## Adjusting strain along [010] under uniaxial stress to reach a target maximum atomic spin moment in Co2RhIr (Cm)

At which strain along [010] under uniaxial stress does the maximum atomic spin moment of Co2RhIr (Cm) come to 0.99 μB, to within 0.01 μB? This question is addressed through optB86b-vdW calculations carried out in VASP. Prior to these calculations, the crystal structures had been relaxed with PBEsol. Runs are possible at -2, -1, 0, +1 and +2 % and at no other settings.

The initial run was made at +2 % and produced 1.14 μB. The first run used the setting at one end of the range, and its value came out too high. That leaves only the settings on one side, so 0 % is tried next. It gives 1.07 μB. A linear estimate from the last two results places the target at about −2.3 %. The run was made at −2 %, the closest setting available, and yielded 0.99 μB. The search is therefore complete, having required three runs in total.

A summary of every run described above follows, listed in the order in which the runs were completed.

| strain (%) | max. spin moment of an atom (μB) |
|---|---|
| 2 | 1.14 |
| 0 | 1.07 |
| −2 | 0.99 |